The search covers 15 crystals that contain arsenic. Its aim is a minimum direct gap of 0.984 eV, within 0.070 eV. Each step is one calculation with G0W0@PBE in ABINIT 10.8.3. The structures used here come from an earlier relaxation with PBE. For each candidate, the mean atomic mass is known in advance:

```
candidate           mean atomic mass (u)
SrMg2As2 (P-3m1)                      57
NaLaAsI (P4/mmm)                      91
CaMgAsBr (Pmm2)                       55
AlAs (zinc blende)                    51
Al3As2P (P3m1)                        44
AlGa2AsP2 (P3m1)                      51
Al2AsP (P3m1)                         40
Al2GaAs2P (P3m1)                      51
Al3AsP2 (P3m1)                        36
Ga3As2P (P3m1)                        65
GaAlAs2 (P3m1)                        62
NaMgAs (P4/nmm)                       41
AlAs (wurtzite)                       51
Al2SbAs (P-4m2)                       63
TaAsO4 (Cmmm)                         53
```

Among crystals that contain arsenic, a higher mean atomic mass mostly goes with a smaller minimum direct gap. This rule comes from earlier results. It is used to pick the next candidate. First, Al2AsP is calculated. It gives 2.585 eV. This is above the target. The next candidate should have a higher mean atomic mass. The choice is Ga3As2P (65 u), which gives 0.953 eV. This crystal is the one that was looked for.